Finding the shear strain between [110] and [001] at which SrTi2PbO6 (P4/mmm) reaches a wanted mean nearest-neighbour distance

This search targets a mean nearest-neighbour distance of 2.096 Å (within 0.001 Å) for SrTi2PbO6 (P4/mmm), varying the shear strain between [110] and [001]. All runs use CHGNet 0.3.0 in the chgnet package. Runs can be performed at 0, +1.5, +3 and +4.5 %, but not at any intermediate setting.

At +3 %, the first result is 2.094 Å. That is below the target. A second run, at +4.5 %, gives 2.090 Å and shows the direction. The result went the wrong way, so the next run is at 0 %. It gives 2.138 Å. We narrow the range between 0 % and +3 % with a run at +1.5 %, which gives 2.096 Å. With 2.096 Å at +1.5 %, the target of 2.096 Å is reached. In all, four runs were needed.